### Search among crystals of space group R3 for a given band gap

One candidate at a time, the band gap of 11 crystals of space group R3 is calculated with HSE06@PBE in GPAW 26.7.0 until one lies within 0.10 eV of 4.13 eV. Relaxation of the crystal structures had been done beforehand with PBE. The following table gives the mean atomic mass of each candidate, which is already known.

\begin{tabular}{lr}
\hline
candidate & mean atomic mass (u) \\
\hline
Li2NbPS6 & 33.01 \\
Li2HfWSe6 & 85.00 \\
Al3BiO6 & 38.59 \\
YAl2GaO6 & 30.86 \\
Li2HfWO6 & 47.22 \\
Li2HfWS6 & 56.86 \\
YGa2BiO6 & 53.33 \\
YGaIn2O6 & 48.43 \\
HfZn2SiO6 & 43.33 \\
Al2CdGeO6 & 33.50 \\
Li2ZrWO6 & 38.49 \\
\hline
\end{tabular}

The choice draws on earlier results for crystals of space group R3: those with a higher mean atomic mass mostly show a smaller band gap.

First in line is YGaIn2O6, whose band gap is 3.43 eV.

Since the result is below the target, the next candidate has a lower mean atomic mass. The choice is Al3BiO6 (38.59 u), which gives 3.89 eV.

From a linear estimate through the last two results, the target lies near a mean atomic mass of 33.46 u. The closest remaining candidate is Al2CdGeO6, at 33.50 u, which gives 4.19 eV.

That value lies close enough to 4.13 eV, and this crystal ends the search after three runs.